# Selection among crystals of three elements by minimum direct gap

We sought, among 14 crystals of three elements, one with a minimum direct gap of 2.387 eV, within 0.100 eV. The minimum direct gap was calculated for one candidate at a time, using r2SCAN in VASP. For the geometries, we relied on an earlier relaxation with PBEsol.

Each candidate's mean atomic mass, known in advance, appears in the table below.

| candidate | structure | mean atomic mass (u) |
|---|---|---|
| NaNbO3 | P4/mbm | 32.78 |
| AlIn2As3 | P3m1 | 80.23 |
| ZnCd3Te4 | Cm | 114.13 |
| Si5GeN8 | F-43m | 23.22 |
| YScN2 | P3m1 | 40.47 |
| VInO4 | Cmmm | 38.29 |
| Cd2SO | P4/mmm | 68.22 |
| NaInSe2 | R-3m | 73.94 |
| NaAlTe2 | I4/mcm | 76.29 |
| MgPbS2 | R-3m | 73.91 |
| ZnSnO3 | R3c | 46.42 |
| Cd6TeS5 | P3m1 | 80.20 |
| ZnHgS2 | P2 | 82.52 |
| Zr3HfO8 | Cm | 48.35 |

For crystals of three elements, earlier results indicate that the minimum direct gap is mostly smaller where the mean atomic mass is higher. This served as a guide in the search.

We began with ZnSnO3, whose minimum direct gap comes out as 1.840 eV. Being too low, the value calls for a lower mean atomic mass. For VInO4, with 38.29 u, the result is 0.892 eV. The result for VInO4 moved away from the target, contrary to the rule of thumb, so the mean atomic mass is evidently not the only factor. The search continues. Next, Si5GeN8 was chosen for its lower mean atomic mass of 23.22 u, since the previous value was too low. It yields 4.136 eV. Assuming a linear relation between the last two points, the target corresponds to a mean atomic mass of roughly 31.34 u. Among the candidates left, NaNbO3 is closest at 32.78 u, and it yields 2.384 eV. The search among crystals stopped here, with the sought crystal identified after four runs.